Identifying a crystal with a given mean nearest-neighbour distance among crystals of space group Cmmm

To determine which of 8 crystals of space group Cmmm has a mean nearest-neighbour distance of 2.02 Å (tolerance 0.03 Å), successive PBE calculations were performed in VASP 6.6.1, one candidate at a time.

The mean atomic mass, which is already known for every candidate, is listed below.

```
candidate  mean atomic mass (u)
ZrHf3O8                   62.89
Zr3HfS4O4                 53.70
Lu2YAl3O9                 44.25
NbCrS2O2                  40.17
Ti2AlGa                   48.11
SrAg2Au3                 149.04
Ga3AlN4                   36.52
TiTaO4                    48.80
```

Among crystals of space group Cmmm, earlier results show that a higher mean atomic mass generally goes with a larger mean nearest-neighbour distance. This trend guided the choice of candidates. The first candidate, Lu2YAl3O9, gave a mean nearest-neighbour distance of 1.98 Å. To raise the value, a candidate with a higher mean atomic mass was selected. TiTaO4, with 48.80 u, gave 2.02 Å. This crystal thus satisfies the target of 2.02 Å and concludes the search.